## Finding the biaxial strain in the (010) plane that gives LaTi3Si4 (Pm) a chosen mean nearest-neighbour distance

The aim is to find the biaxial strain in the (010) plane that brings the mean nearest-neighbour distance of LaTi3Si4 (Pm) to 2.5302 Å, to within 0.0006 Å. Each run is a calculation with MACE-MPA-0 in MACE. Calculations are available only at -3.6, -2.4, -1.2 and 0 %.

The first run, at -3.6 %, gives 2.5246 Å. The value found up to this point is too low. Stretching a crystal usually moves its atoms apart, so the search moves to -2.4 %, where the result is 2.5301 Å. Since the value is now within the tolerance, no further runs are needed. The search took two runs in all.